This study searches among 10 crystals of space group P4/nmm that contain nitrogen for one with a density of 14.284 g/cm³, to within 0.200 g/cm³, calculating candidates one by one with r2SCAN in the unnamed plane-wave code. The following table lists the candidates together with their known mean atomic mass.

| candidate | mean atomic mass (u) |
|---|---|
| ZrRuN | 68.8 |
| InAlN2 | 42.5 |
| ZrWN | 96.4 |
| CaNiBN | 30.9 |
| NbCrN | 53.0 |
| TaVN | 82.0 |
| RuWN | 99.6 |
| TiV2N | 40.9 |
| ZrHfN2 | 74.4 |
| GaInN2 | 53.1 |

The search is guided by a trend seen in earlier results for crystals of space group P4/nmm that contain nitrogen, where a higher mean atomic mass mostly comes with a higher density.

Starting with ZrRuN, we obtain 8.116 g/cm³. Since the last result is too low, RuWN is chosen next for its higher mean atomic mass of 99.6 u. The calculation gives 14.387 g/cm³. Its result matches the target of 14.284 g/cm³ within the tolerance, so the search stops after two runs with this crystal.